Searching crystals that contain nitrogen for a target minimum direct gap

This search goes through 9 crystals that contain nitrogen looking for a minimum direct gap of 2.0 eV within 0.1 eV. The minimum direct gap of each candidate comes from a separate LDA calculation in ABINIT. The structures used here were relaxed beforehand with PBEsol.

For every candidate the mean atomic mass is known in advance, as shown here.

\begin{tabular}{lr}
\hline
candidate & mean atomic mass (u) \\
\hline
InBN2 (P-4m2) & 38.41 \\
Si3N4 (I-43d) & 20.04 \\
GaB2N3 (Imm2) & 22.23 \\
YAl2InN4 (P3m1) & 39.21 \\
YAl3N4 (R-3m) & 28.23 \\
Si5GeN8 (R-3m) & 23.22 \\
Sn3N4 (I-43d) & 58.88 \\
Li3BN2 (I4\_1/amd) & 9.94 \\
GaAlN2 (R3m) & 31.18 \\
\hline
\end{tabular}

For crystals that contain nitrogen, earlier calculations suggest that as mean atomic mass rises, minimum direct gap tends to fall. The choice of the next candidate follows this trend.

1. To begin, we calculate YAl3N4 and obtain 1.4 eV.
2. Too low, so we pick a candidate with a lower mean atomic mass. Si3N4 has 20.04 u and gives 4.1 eV.
3. Going by a straight line through the last two points, the target should sit at a mean atomic mass of about 26.41 u. The best match still available is Si5GeN8, with 23.22 u. Its result is 2.4 eV.

This is where the search stops. Judging by the results and the guiding rule, a matching crystal would have a mean atomic mass somewhere between 23.22 u and 28.23 u. Among the candidates not yet tried, none lies there. The closest result so far is 2.4 eV, for Si5GeN8.